The maximum zone-centre phonon frequency without LO shift of ZnGa2Ni (P-3m1) as the pressure is varied

The aim was a maximum zone-centre phonon frequency without LO shift of 296.93 cm⁻¹ for ZnGa2Ni (P-3m1), within 1.00 cm⁻¹, by varying the pressure. Calculations used PBEsol in the unnamed plane-wave code. Only 0, 2, 4 and 6 GPa are available as settings for the runs.

The run at 0 GPa gives 279.73 cm⁻¹. An extreme setting was tried first. It gave a value that was too low, which left settings on one side only. The second run, with 2 GPa, gave 288.18 cm⁻¹.

A straight line through the last two runs reaches the target at about 4.1 GPa. The nearest available setting is 4 GPa, which gives 296.29 cm⁻¹. This meets the target within the tolerance. The search required three runs.